## Matching a required formation energy within a set of crystals that contain arsenic

Calculations with MACE-MPA-0+D3(BJ) in MACE are used to find, among 11 crystals that contain arsenic, one whose formation energy equals −0.5514 eV/atom within 0.0200 eV/atom. One candidate is calculated at a time. For every candidate, the mean atomic mass is available in advance, as shown here.

```
candidate,structure,mean atomic mass (u)
Mg3AsP,Cmme,36
AlIn3As4,P3m1,84
Ga4SbAs3,P-43m,78
BeSnAs2,R3m,69
InAs,wurtzite,95
Ga3In3AsP5,Cm,65
Y4As2Se3,P-6m2,82
In4AsP3,Amm2,78
AlGaIn2Sb3As,Pmm2,96
Al4AsP3,Amm2,34
Ga4AsP3,Amm2,56
```

Among crystals that contain arsenic, a higher mean atomic mass has mostly gone with a higher formation energy in earlier results, and the search uses this as a guide.

1. Calculated first, InAs has a formation energy of −0.1907 eV/atom.
2. To bring the result down, a crystal with a lower mean atomic mass is chosen, namely In4AsP3 at 78 u, and it yields −0.1765 eV/atom.
3. In4AsP3 moved the result away from the target, showing that the mean atomic mass is not all that matters. As the result exceeds the target, the next candidate should have a lower mean atomic mass. Ga4AsP3, with 56 u, yields −0.3857 eV/atom.
4. The straight line through the two most recent results reaches the target at a mean atomic mass of about 39 u. Mg3AsP, whose mean atomic mass of 36 u is nearest, yields −0.4575 eV/atom.
5. As the result exceeds the target, the next candidate should have a lower mean atomic mass. Al4AsP3, with 34 u, yields −0.5414 eV/atom.

With this result the target of −0.5514 eV/atom is met within the tolerance, and this crystal is therefore the answer.